# Search over pressure for a given volume per atom in Sb2TeSe2 (R-3m)

The aim is to find the pressure at which the volume per atom of Sb2TeSe2 (R-3m) comes to 27.98 Å³, within 0.07 Å³, using r2SCAN+D3(BJ) calculations in the unnamed code. Calculations can be carried out only at the following settings: 0, 0.5, 1 and 2 GPa.

At 0 GPa, the first run gives 28.78 Å³. Physically, pressure lowers the volume per atom. The value so far being too high, the next run uses 1 GPa and produces 28.01 Å³. This is within the tolerance of the target, and the search ends.